For HfC (zinc blende), the band gap should come to 0.439 eV, within 0.020 eV. Calculations with revTPSS in VASP determine the thickness of a film with (110) faces needed. Before these calculations, the crystal structures had been relaxed with PBE. Calculations are available only at the following settings: 3.6, 7.1, 10.7 and 14.3 Å.

At 3.6 Å, the result is 0.731 eV. Starting at an extreme setting gave a value above the target. The remaining candidates therefore all lie on one side, and 10.7 Å is tried next. The result is 0.256 eV. Since the target falls between the runs at 3.6 Å and 10.7 Å, we try 7.1 Å, between them, and obtain 0.425 eV. This lies within the tolerance of the target, so the search ends after three runs.